## Selecting a crystal from crystals that contain silicon by its mean nearest-neighbour distance

A mean nearest-neighbour distance of 1.95 Å, within 0.02 Å, is the target. The 8 candidates are crystals that contain silicon, and each is calculated individually with r2SCAN in the unnamed plane-wave code.

The following table lists the mean atomic mass, which is known for every candidate.

| candidate | structure | mean atomic mass (u) |
|---|---|---|
| Si3Ge5 | P3m1 | 55.9 |
| ZrHfSi4 | P-1 | 63.7 |
| SiSnC2 | P3m1 | 42.7 |
| PdPtSi2 | Pmn2_1 | 89.4 |
| YNbBe2SiGe | P3m1 | 50.1 |
| ZrTiSi3Ge | C222 | 49.3 |
| Ni8Si3Ge5 | Pm | 57.3 |
| HfZn4SiO8 | I-4 | 42.6 |

Earlier results for crystals that contain silicon show that those with a higher mean atomic mass mostly have a larger mean nearest-neighbour distance. This guides the choice of candidates. The search starts with ZrTiSi3Ge, which gives 2.62 Å. Since the result lies above the target, a crystal with a lower mean atomic mass is taken next: HfZn4SiO8, at 42.6 u, which gives 1.83 Å. A straight line through the last two results puts the target at a mean atomic mass of about 43.6 u. Of the crystals left, SiSnC2 comes nearest (42.7 u) and gives 1.95 Å. With this result, the target of 1.95 Å is met within the tolerance. The crystal sought has thus been found.